## Exercise: screening crystals of space group I4/mmm by linear thermal expansion coefficient at 300 K

Problem: among 12 crystals of space group I4/mmm, find one with a linear thermal expansion coefficient at 300 K within 0.5 ×10⁻⁶/K of 14.6 ×10⁻⁶/K. Method: PET-OMAD-S, in UPET, calculating one candidate after another.

From earlier calculations we already know the shear modulus of every candidate. These values are collected in the following table.

| candidate | shear modulus (GPa) |
|---|---|
| Al2Os | 118.8 |
| Sc3AlN4 | 163.1 |
| Zr2HfCN2 | 147.4 |
| YAu2 | 43.9 |
| Ba2HfO4 | 59.8 |
| Sc3InN4 | 133.1 |
| SrPd2Si2 | 44.6 |
| YRu2Ge2 | 56.3 |
| Na2HgO2 | 28.0 |
| Sc3GaN4 | 146.7 |
| TiAl4 | 37.9 |
| LaOs2Si2 | 76.5 |

Among crystals of space group I4/mmm, a higher shear modulus mostly goes with a smaller linear thermal expansion coefficient at 300 K, according to earlier results. This helps us choose the next candidate.

We start with Ba2HfO4. The calculation gives 9.4 ×10⁻⁶/K. Too low. We therefore choose TiAl4, whose shear modulus is lower (37.9 GPa), and find 18.6 ×10⁻⁶/K. The linear estimate from the last two results is a shear modulus of about 47.4 GPa. We take SrPd2Si2, whose shear modulus of 44.6 GPa is nearest, and obtain 14.3 ×10⁻⁶/K. We have found the crystal we were looking for, which ends the search.